## Finding the pressure that gives NbVWS8 (Cm) a target lattice parameter b

The task is to find the pressure at which NbVWS8 (Cm) has a lattice parameter b of 4.441 Å, within 0.003 Å. Calculations with r2SCAN+D3(BJ) in VASP provide the answer. You can run the calculation only at 0, 1, 2 and 3 GPa.

Run one uses 0 GPa and returns 4.465 Å. The current value is too high. From physics we know that pressure usually shortens the lattice parameters, so 2 GPa is the sensible next choice. It yields 4.419 Å. A linear estimate from the last two runs points to about 1.0 GPa. You take the closest setting, 1 GPa, and get 4.440 Å. This lies within the tolerance, so the search stops.

For reference, the table below repeats each run from this section in the order in which it was performed.

| pressure (GPa) | b (Å) |
|---|---|
| 0 | 4.465 |
| 2 | 4.419 |
| 1 | 4.440 |